This search looks for the biaxial strain in the (0001) plane that gives HfSiC2 (P6_3mc) a minimum direct gap of 1.127 eV, within 0.005 eV. All runs use PBE in SIESTA 5.4.2. Runs can only be done at the following settings: -0.8, 0, +0.8 and +1.6 %.

The first run, at +0.8 %, gives 1.093 eV. The value is too low, but one run does not show the direction. We try 0 % next and get 1.065 eV. A straight line through the last two runs reaches the target at about +1.77 %. The nearest available setting is +1.6 %, which gives 1.125 eV. That lands within the tolerance, so we are done after three runs.

Below is the complete run log for this search, in the order the runs were made.

```
strain (%),minimum direct gap (eV)
0.8,1.093
0,1.065
1.6,1.125
```